Which of 10 films that contain niobium has a net spin moment per atom of 0.101 μB, to within 0.020 μB, is determined by calculating one candidate after another with PBE in the unnamed code. Earlier calculations provide the density of states near the Fermi level of every candidate, as summarised in the table below.

```
candidate          crystal structure                     film  DOS within 0.2 eV of the Fermi level (states/eV per atom)
NbMnSi2Ge2(100)                    –   8 Å, Si at the surface                                                        0.6
TiNbO4(100)                  P-42_1m                    4.8 Å                                                        0.5
NbCrP(001)                      Pnma                    3.7 Å                                                        1.0
NbMnGe2Sn2(100)                    –   8 Å, Sn at the surface                                                        0.7
NbMnGe4(100)                       –   8 Å, Ge at the surface                                                        0.7
NbMnGe2Pb2(100)                    –   8 Å, Pb at the surface                                                        0.8
Nb3Co8(100)                     C2/m                    8.0 Å                                                        1.2
Nb2Ni5Mo3Si5(110)                  –  10 Å, Nb at the surface                                                        0.9
TiTa3NbC5(100)                     –   9 Å, Ti at the surface                                                        0.4
NbFe6Ge6(10-11)               P6/mmm                    7.7 Å                                                        1.0
```

Among films that contain niobium, earlier results indicate that the net spin moment per atom is mostly larger where the density of states near the Fermi level is higher. This trend was used in selecting candidates.

The calculation for NbMnGe2Pb2(100), chosen as the first candidate, gives 0.365 μB. Since the value is too high, the search moves to a lower density of states near the Fermi level. For NbMnSi2Ge2(100), with 0.6 states/eV per atom, 0.292 μB is obtained. With the result above the target, TiTa3NbC5(100) is selected next for its lower density of states near the Fermi level of 0.4 states/eV per atom. This yields 0.055 μB. With the result below the target, TiNbO4(100) is selected next for its higher density of states near the Fermi level of 0.5 states/eV per atom. This yields 0.099 μB. This crystal is thus the one sought, and no further candidates were calculated. In total, four runs were made.